This section searches 12 crystals of three elements for a density of 3.006 g/cm³, with a tolerance of 0.090 g/cm³. We compute the density of one candidate after another with GFN1-xTB in tblite. The table below gives the known mean atomic mass of each candidate.

| candidate | structure | mean atomic mass (u) |
|---|---|---|
| HfSi2N4 | R3m | 41.5 |
| In3AsP2 | C222 | 80.2 |
| SiGe4Sn | Imm2 | 72.9 |
| Al2AsP | Cm | 40.0 |
| Al4SbP3 | Amm2 | 40.3 |
| TaSi5Ge6 | C2 | 63.1 |
| Si2Ge9Sn | P3m1 | 69.0 |
| Si5GeSn2 | R3m | 56.3 |
| In5As3P2 | C2 | 86.1 |
| SiGe5C2 | P-42m | 51.9 |
| Ga4InAs5 | R3m | 76.8 |
| Si2CN4 | Aea2 | 17.7 |

The choice of candidates draws on earlier results for crystals of three elements: within this group, a higher density mostly accompanies a higher mean atomic mass. We begin with In5As3P2, which gives 5.208 g/cm³. We are above the target and move to SiGe5C2, whose mean atomic mass of 51.9 u is lower. This gives 4.762 g/cm³. This result is too high, so we turn to a crystal with a lower mean atomic mass: Si2CN4, whose mean atomic mass is 17.7 u. It gives 2.058 g/cm³. We are below the target and move to Al2AsP, whose mean atomic mass of 40.0 u is higher. This gives 3.092 g/cm³. With this crystal the search reaches its goal. It takes four runs in all.